### Ge4Te3Se (C2/m): finding the pressure that gives the wanted lattice parameter c

At what pressure does the lattice parameter c of Ge4Te3Se (C2/m) reach 7.0527 Å, within 0.0100 Å? We answer this with PET-MAD-S 1.6 calculations in UPET 0.3.1. The calculations can be done at 0, 2, 4 and 8 GPa. No other settings are available.

Our first setting is 0 GPa. It gives 7.2146 Å. With the value too high, we look to what we know: pressure usually shortens the lattice parameters. This points to 2 GPa, which gives 7.1316 Å. A straight line through the last two points meets the target at roughly 3.9 GPa. So we try 4 GPa next. The result is 7.0578 Å. That is within the tolerance, so the search stops here.